Question: which of 10 zirconium-doped crystals has a change in volume per atom of -1.46 %, within 0.10 %? The change in volume per atom is calculated for one candidate at a time with PBEsol in VASP 6.6.1.

Known distance to the site's neighbours per candidate, taken from previous calculations:

```
candidate   crystal structure                      defect  mean distance to neighbours (Å)
CaMg2                P6_3/mmc  Zr-doped, cell of 36 atoms                           3.5357
MgHfTiO5                 C2/m  Zr-doped, cell of 48 atoms                           2.0848
HfAl3                  I4/mmm  Zr-doped, cell of 32 atoms                           2.8867
Hf2Sn2TeS7                 Cm  Zr-doped, cell of 24 atoms                           2.5523
LaAgPb5                P4/mmm  Zr-doped, cell of 28 atoms                           3.3700
Hf3TiN4                 Pm-3m  Zr-doped, cell of 32 atoms                           2.2795
Y3InN4                   R-3m  Zr-doped, cell of 32 atoms                           2.2898
Sc3In2N5                 C2/m  Zr-doped, cell of 30 atoms                           2.2375
Hf                        hcp  Zr-doped, cell of 36 atoms                           3.1335
ZnO                  wurtzite  Zr-doped, cell of 36 atoms                           1.9874
```

Guide for the search: in zirconium-doped crystals, earlier results pair a larger distance to the site's neighbours mostly with a smaller change in volume per atom.

1. Run 1: Zr-doped Hf2Sn2TeS7. Result 0.27 %.
2. Since the value is above the target, Zr-doped Hf follows, with its larger distance to the site's neighbours of 3.1335 Å. It gives 0.13 %.
3. The result is too high. The next candidate is Zr-doped CaMg2, with a larger distance to the site's neighbours of 3.5357 Å. It gives -2.27 %.
4. The last two results, joined by a straight line, place the target near a distance to the site's neighbours of 3.4000 Å. Of the remaining candidates, Zr-doped LaAgPb5 (3.3700 Å) is closest. Result -1.46 %.

This crystal is the one sought. Search complete.